The biaxial strain in the (0001) plane at which Ti2ZnGeO6 (R3) reaches a target mean nearest-neighbour distance

We ask at which biaxial strain in the (0001) plane the mean nearest-neighbour distance of Ti2ZnGeO6 (R3) reaches 1.9165 Å, within 0.0008 Å. We answer this with PET-MAD-S 1.6 calculations in UPET. Calculations are available only at -3, -2, -1 and 0 %.

We start at -3 %. This gives 1.9144 Å. The current result is too low. It is known that stretching a crystal usually moves its atoms apart. This points to -2 %, which yields 1.9182 Å. No available setting meets the target. The neighbouring settings -3 % and -2 % bracket 1.9165 Å, but both miss the tolerance. -2 % comes closest and gives 1.9182 Å. A straight line between the two results crosses the target near -2.4 %.